A target ionisation energy among films that contain arsenic

Among 10 films that contain arsenic, the aim is to find a crystal with an ionisation energy of 9.6 eV, within 0.1 eV. Each candidate is calculated in turn, using HSE06@PBE in GPAW. Before these calculations, the crystal structures had been relaxed with a different method, PBEsol.

Each candidate's band gap has been calculated before, and the table below summarizes these results.

| candidate | crystal structure | film | band gap (eV) |
|---|---|---|---|
| AlGa4As5(100) | Imm2 | 6.0 Å | 0.77 |
| Al2In3As5(100) | Imm2 | 4.2 Å | 2.23 |
| In2AsP(11-20) | P3m1 | 8.4 Å | 1.89 |
| Al2GaAsP2(11-20) | P3m1 | 3.9 Å | 2.73 |
| Al5As2P3(010) | Imm2 | 9.8 Å | 1.62 |
| K2Be2AsP(11-20) | P-6m2 | 5.7 Å | 2.17 |
| Al3Ga2InAs6(010) | Cm | 12.2 Å | 1.54 |
| Al5AsP4(100) | I-4 | 8.7 Å | 1.20 |
| Al2GaAs3(100) | I-4m2 | 6.0 Å | 0.86 |
| MgAs2O6(100) | P4_2/mnm | 8.9 Å | 3.45 |

In earlier results for films that contain arsenic, crystals whose band gap is larger mostly have an ionisation energy that is higher, which serves as a guide for the selection.

Beginning with Al5AsP4(100), the workflow obtains an ionisation energy of 5.7 eV.

With the last result too low, MgAs2O6(100) is chosen next for its larger band gap of 3.45 eV. Its calculation gives 9.6 eV.

This crystal is therefore the one the search was looking for, and the search ends after two runs.